Tuning the density of K2BrCl (P4/mmm) by pressure

Objective: find the pressure at which the density of K2BrCl (P4/mmm) reaches 2.76 g/cm³ within 0.02 g/cm³. Each run is a PBE calculation in VASP 6.6.1. Runs are available only at the following settings: 0, 1.5, 3 and 4.5 GPa.

Starting at 0 GPa, the result is 2.28 g/cm³. The current result is too low. It is known that pressure raises the density. Accordingly, 1.5 GPa is chosen next. Result: 2.48 g/cm³. A straight line through the last two runs reaches the target at about 3.6 GPa. The nearest available setting is 3 GPa, which gives 2.63 g/cm³. A straight line through the two most recent results crosses the target at approximately 4.3 GPa. Calculated at 4.5 GPa: 2.76 g/cm³. The tolerance is met. No further runs are made.

Each run described above appears below, ordered by time of execution.

```
pressure (GPa)	density (g/cm³)
0	2.28
1.5	2.48
3	2.63
4.5	2.76
```